At what pressure does the volume per atom of Pd (fcc) come to 14.831 Å³, within a tolerance of 0.020 Å³? Calculations with r2SCAN in VASP 6.6.1 are used to find out. Calculations for this entry are available only at 0, 1.5, 3 and 6 GPa.

The opening run is made at 0 GPa and comes out at 14.961 Å³. So far the result is too high. It is known that pressure lowers the volume per atom, so 3 GPa is the natural next step, and it gives 14.732 Å³.

A linear estimate from the last two results puts the target near 1.7 GPa, so the next run is at 1.5 GPa, the closest setting available, and gives 14.843 Å³. This result lies within the tolerance, and the search ends.

The following table gathers all of these runs in the order in which they were carried out.

| pressure (GPa) | volume per atom (Å³) |
|---|---|
| 0 | 14.961 |
| 3 | 14.732 |
| 1.5 | 14.843 |